### The pressure that gives NiS (NiAs type) a chosen density

Runs with PBEsol in VASP search for the pressure that brings the density of NiS (NiAs type) to 6.26 g/cm³, within 0.02 g/cm³. Runs are possible only at 0, 5, 10 and 15 GPa.

Starting at 5 GPa yields 6.09 g/cm³.
The value so far is too low. Since pressure raises the density, the next setting is 10 GPa. It gives 6.25 g/cm³.
Here the search ends, since the result is within the tolerance.